Which of 12 crystals of space group P6_3mc has a volume per atom of 23.63 Å³, within 0.70 Å³? The volume per atom is calculated for one candidate at a time with rev-vdW-DF2 in VASP.

The candidates are listed below together with their mean atomic mass, which does not need to be calculated.

\begin{tabular}{lr}
\hline
candidate & mean atomic mass (u) \\
\hline
SnSe & 98.84 \\
WAsBr & 112.89 \\
PbSe & 143.09 \\
GePb3C2 & 119.71 \\
TiS2 & 37.33 \\
ZrSiC2 & 35.83 \\
PbS2 & 90.44 \\
Si4GeC3 & 27.63 \\
GeS & 52.34 \\
BiSeCl & 107.80 \\
ZnPbSeS & 95.90 \\
ZrS2 & 51.78 \\
\hline
\end{tabular}

Previous results for crystals of space group P6_3mc point to a common trend, in which candidates with a higher mean atomic mass mostly have a larger volume per atom. This trend is used to pick the next candidate. The search begins with TiS2, which gives 19.20 Å³. To bring the value up, the next candidate should have a higher mean atomic mass. The choice is GeS, at 52.34 u, which gives 22.32 Å³. The result is below the target. The search therefore moves to a crystal with a higher mean atomic mass, ZnPbSeS (95.90 u), which gives 25.63 Å³. Because the value is too high, the search turns to PbS2, which has a lower mean atomic mass (90.44 u). The calculation gives 23.66 Å³. The target of 23.63 Å³ is met by PbS2, with a calculated value of 23.66 Å³.